**Looking for the right maximum gap near the Fermi level among ruthenium-doped crystals**

Among 13 ruthenium-doped crystals, the aim is one with a maximum gap near the Fermi level of 1.0 eV, give or take 0.1 eV. The maximum gap near the Fermi level is calculated with HSE06 in the unnamed plane-wave code for one candidate after another. Each candidate's distance to the site's neighbours has been calculated before, and the values are listed below.

| candidate | crystal structure | defect | mean distance to neighbours (Å) |
|---|---|---|---|
| BaSi2 | Pnma | Ru-doped, cell of 24 atoms | 2.44 |
| InN | wurtzite | Ru-doped, cell of 48 atoms | 1.96 |
| CuInS2 | I-42d | Ru-doped, cell of 40 atoms | 2.42 |
| LiLa2FeO6 | R-3 | Ru-doped, cell of 40 atoms | 1.92 |
| KNbO3 | Amm2 | Ru-doped, cell of 40 atoms | 1.97 |
| Ta2O5 | Cmmm | Ru-doped, cell of 28 atoms | 1.93 |
| SnO2 | P4_2/mnm | Ru-doped, cell of 24 atoms | 2.00 |
| Cu2ZnSnS4 | I-4 | Ru-doped, cell of 40 atoms | 2.33 |
| ZrO2 | P2_1/c | Ru-doped, cell of 24 atoms | 2.14 |
| Ta3N5 | Cmcm | Ru-doped, cell of 48 atoms | 2.05 |
| GeTe | R3m | Ru-doped, cell of 32 atoms | 2.76 |
| Al2O3 | R-3c | Ru-doped, cell of 70 atoms | 2.02 |
| LiNbO3 | R-3 | Ru-doped, cell of 40 atoms | 1.95 |

Earlier results for ruthenium-doped crystals show that those with a larger distance to the site's neighbours mostly have a smaller maximum gap near the Fermi level, which helps guide the choice. The search starts with Ru-doped LiLa2FeO6, which gives 2.4 eV. Too high, then. Next is Ru-doped Cu2ZnSnS4, whose distance to the site's neighbours of 2.33 Å is larger, and it yields 0.9 eV. This crystal fits, and the search ends here.